Biaxial strain in the (0001) plane as a control on the density of Zr6GaSn (P-6m2)

We sought the biaxial strain in the (0001) plane at which the density of Zr6GaSn (P-6m2) reached 7.18 g/cm³ to within 0.02 g/cm³, using PBE calculations in GPAW. The available runs covered -3, -2, -1 and 0 % and no other settings.

The first run, at -2 %, gave 7.29 g/cm³. -1 % came next and gave 7.19 g/cm³. It was chosen because the value had been too high and stretching a crystal usually lowers its density. This was within the tolerance, and the search ended after two runs.